## Setting the pressure to obtain a target volume per atom for Ag5Br4F (I4/mmm)

The task is to find the pressure at which Ag5Br4F (I4/mmm) has a volume per atom of 20.855 Å³, to within 0.100 Å³, using calculations with PBEsol in SIESTA 5.4.2. Only 0, 1.5, 3 and 6 GPa are available as settings for the runs, and any answer must be chosen from among them.

We begin with a run at 3 GPa, which gives 21.665 Å³.

Our current result is too high, and we know that pressure lowers the volume per atom. This tells us which side of the range to search, and the next run, with 6 GPa, gives 20.785 Å³.

The result is within the accepted tolerance, so we can stop.

An interpolation between the runs places the exact value of 20.855 Å³ at about 5.76 GPa.